Calculations with PBE in FLEUR are used to identify which of 10 crystals that contain phosphorus reaches a band gap of 0.748 eV, within 0.060 eV, by taking the candidates one at a time. It should be kept in mind that the geometries come from a prior relaxation with PBEsol. We already have the mean atomic mass for all candidates, and it is listed below.

```
candidate     structure  mean atomic mass (u)
Al2Ga3P5             Cm                  41.8
In3SbAsP           P3m1                  95.4
Al4Bi2SbP          Pmm2                  84.8
Al3As2P           I-4m2                  43.6
AlP            wurtzite                  29.0
ZrCoP      half-Heusler                  60.4
GaB2PN2           I-4m2                  25.1
In4Sb2AsP          P3m1                 101.1
Ga4As3P            P3m1                  66.8
SrIn2P2        P6_3/mmc                  75.8
```

In earlier results for crystals that contain phosphorus, a higher mean atomic mass has mostly been accompanied by a smaller band gap. We use this trend to decide which of the candidates to examine. For the first candidate, In3SbAsP, the band gap is found to be 0.000 eV. Being below the target, the result points toward a lower mean atomic mass, so we calculate Ga4As3P (66.8 u) and find 0.706 eV. With that, the search is over, since this crystal matches the target within the tolerance after two runs.